## Pressure as a handle on the volume per atom of CuRh (Cmmm)

The task is to find the pressure that brings the volume per atom of CuRh (Cmmm) to 13.230 Å³, within 0.040 Å³, using PBE in VASP 6.6.1. The runs available to us cover 0, 3, 6 and 12 GPa, and nothing in between.

The first run, at 0 GPa, gives 13.429 Å³. So far the result is too high. We know that pressure lowers the volume per atom. That points us to 3 GPa, which comes out at 13.219 Å³. Here the result is inside the tolerance, and the search is done after two runs. To get exactly 13.230 Å³, interpolation between the runs suggests about 2.84 GPa.